## Search among crystals with the wurtzite structure for a given width of the top valence band

Which of 8 crystals with the wurtzite structure has a width of the top valence band of 3.90 eV, within 0.08 eV? The width of the top valence band is calculated with LDA in the unnamed code, one candidate at a time.

Known shortest interatomic distance of the candidates, from earlier calculations, is listed below.

```
candidate  shortest distance (Å)
ZnS                        2.293
CdS                        2.491
BN                         1.548
ZnO                        1.944
SiC                        1.871
GaN                        1.927
AlN                        1.876
CdSe                       2.600
```

Guide for crystals with the wurtzite structure, from earlier results: a larger shortest interatomic distance mostly comes with a smaller width of the top valence band.

Calculated first, CdS has a width of the top valence band of 1.87 eV. The result falls short, so the search moves to a smaller shortest interatomic distance: GaN (1.927 Å) yields 2.92 eV. Too low. Next comes BN, with a smaller shortest interatomic distance of 1.548 Å, giving 5.56 eV. A straight line through the last two results puts the target at a shortest interatomic distance of about 1.786 Å. Of those left, SiC comes nearest (1.871 Å) and gives 3.95 eV. This is the crystal the search was for, and no further candidate is checked.